Search over biaxial strain in the (001) plane for a target minimum direct gap in TaAlO4 (I-4m2)

For TaAlO4 (I-4m2), the goal is a minimum direct gap of 2.42 eV within 0.01 eV, and the biaxial strain in the (001) plane that gives it is sought through PBE calculations in VASP. Runs are possible at -3, -2, -1 and 0 % only, so the answer has to be one of these settings.

At 0 %, the first run yields 2.52 eV.

With the first setting already at the limit of the range and its result too high, every remaining candidate lies on one side. Next in line is -2 %, with a result of 2.42 eV.

Here the target of 2.42 eV is met within the tolerance, after two runs in total.